**Bi5Sb3 (R3m): choice of strain along [11-20] under uniaxial stress for a target volume per atom**

The target is a volume per atom of 34.20 Å³ for Bi5Sb3 (R3m), with a tolerance of 0.01 Å³. The setting varied is strain along [11-20] under uniaxial stress. Each run is an r2SCAN+D4 calculation in the unnamed code. The choice of setting is limited to -1.6, -0.8, 0, +0.8 and +1.6 %.

The first run, at −0.8 %, gives 34.13 Å³. So far the result is too low. Since stretching a crystal usually gives it more volume, the search moves to +0.8 %. The value there is 34.26 Å³. A straight line through the last two runs reaches the target at about +0.06 %. The nearest available setting is 0 %. It gives 34.19 Å³. The result meets the target within the tolerance. No further runs are needed.